For AlF3 (ReO3 type), which biaxial strain in the (001) plane gives a minimum direct gap of 9.01 eV? Within 0.03 eV is close enough. Calculations with r2SCAN in GPAW 26.7.0 will tell. Only a fixed set of settings is allowed: -2, -1, 0, +1 and +2 %.

The first run is at 0 %. It gives 9.37 eV. The value is above the target. To find out which way to move, we add a run at -2 %. This gives 9.54 eV. The last step was in the wrong direction. We try +1 % instead, on the other side, which gives 9.20 eV. Fit a straight line to the last two points. It meets the target at about +2.7 %. So the next run is at +2 %, the nearest setting, and gives 9.00 eV. That is close enough to 9.01 eV. The search stops after four runs.

The runs above are summarised in the table that follows, in the order in which they were made.

```
strain (%)  minimum direct gap (eV)
0                              9.37
-2                             9.54
1                              9.20
2                              9.00
```